Searching crystals that contain phosphorus for a target density

Which of 10 crystals that contain phosphorus has a density of 2.0 g/cm³, within 0.2 g/cm³? We calculate the density one candidate at a time with PBE in VASP 6.6.1. We already have the mean atomic mass for all candidates, as listed below.

```
candidate   structure  mean atomic mass (u)
GeSn2P2         I-4m2                 74.40
PtP3       Cu3Au type                 72.00
LiSiP           P-6m2                 22.00
In3P2            R-3m                 81.28
Sb3P       Cu3Au type                 99.06
NiP2           P4/mmm                 40.21
BP              Pm-3n                 20.89
Na2P           I4/mmm                 25.65
Ca2P3          P4/mbm                 34.62
AlBSb3P2       P4/mmm                 66.43
```

Past results for crystals that contain phosphorus point the way: a higher mean atomic mass has mostly come with a higher density, and the choice follows from that. To start, we calculate Sb3P and get 6.7 g/cm³. Being too high, this points towards a lower mean atomic mass. The candidate Ca2P3, with a mean atomic mass of 34.62 u, gives 2.6 g/cm³. Following a straight line through the two latest results, we aim for a mean atomic mass of about 25.19 u. That points to Na2P (25.65 u), which gives 2.0 g/cm³. That fits the target of 2.0 g/cm³, so this crystal is the answer.